At which strain along [010] under uniaxial stress does the band gap of Nb2O5 (P2/m) reach 1.84 eV, within 0.01 eV? Calculations with PBE in CP2K answer this. Runs could be performed at -3, -2, -1 and 0 % and at no other settings.

To begin with, a run at 0 % gives 1.58 eV. With the first run placed at the extreme end of the range and its result too low, the search could only move in one direction. -1 % was therefore tried next, giving 1.68 eV. Drawing a straight line through the last two results puts the target near -2.6 %, so the next run is at -3 %, the closest setting available. It gives 1.84 eV. Since this is within the tolerance of the target value, the search was complete after three runs.